This search looks for a mean nearest-neighbour distance of 2.29 Å, within 0.02 Å, among 11 crystals that contain nitrogen. Each candidate is calculated in turn, using SevenNet-0 in SevenNet. The mean atomic mass is already known for each candidate:

| candidate | structure | mean atomic mass (u) |
|---|---|---|
| AlInB2N4 | P3m1 | 27.43 |
| TaWN2 | Imm2 | 98.20 |
| Hf2Ti3TaN6 | Cm | 63.80 |
| ScAlB2N4 | P3m1 | 18.70 |
| Sc3GaInN5 | R3m | 38.94 |
| Hf3MoN4 | P-6m2 | 85.93 |
| Al2In4Sb5N | P3m1 | 94.67 |
| K3AgH2N2 | R3m | 31.90 |
| NbNF | Pmn2_1 | 41.97 |
| Zr6Hf4VAlN12 | C2 | 62.80 |
| YScAl2In4N8 | Fmm2 | 47.45 |

In earlier results for crystals that contain nitrogen, the mean atomic mass and the mean nearest-neighbour distance mostly rise together. A higher mean atomic mass points to a larger mean nearest-neighbour distance. This guides the search.

The search begins with ScAlB2N4, which gives 1.67 Å. The result is below the target. Next is Hf3MoN4, whose mean atomic mass is higher, at 85.93 u. It gives 2.23 Å. A linear estimate from the last two results gives a mean atomic mass of about 93.13 u. The closest remaining candidate is Al2In4Sb5N, at 94.67 u. The result is 2.62 Å. The search ends without a match. Based on the results so far and the search rule, the wanted crystal should have a mean atomic mass between 85.93 u and 94.67 u. No untried candidate has a mean atomic mass in that range. The closest result was for Hf3MoN4, with 2.23 Å.